## Finding the biaxial strain in the (001) plane that gives Cu3Ag3Sn2 (Pmm2) a chosen density

In this part I wanted to find out at which biaxial strain in the (001) plane the density of Cu3Ag3Sn2 (Pmm2) reaches 9.71 g/cm³, within 0.01 g/cm³. To answer this I ran calculations with PET-OMAD-S in UPET 0.3.1. I could only run the calculations at -1, 0, +1 and +2 %.

I began with a run at -1 %, which gave 9.78 g/cm³. The value so far was too high. Since stretching a crystal usually lowers its density, I moved to +1 %, which gave 9.66 g/cm³. A linear estimate from the last two runs put the target at about +0.2 %. I could not use that value exactly, so I ran 0 % instead and obtained 9.71 g/cm³. That is close enough to the target of 9.71 g/cm³, and the search ended after three runs.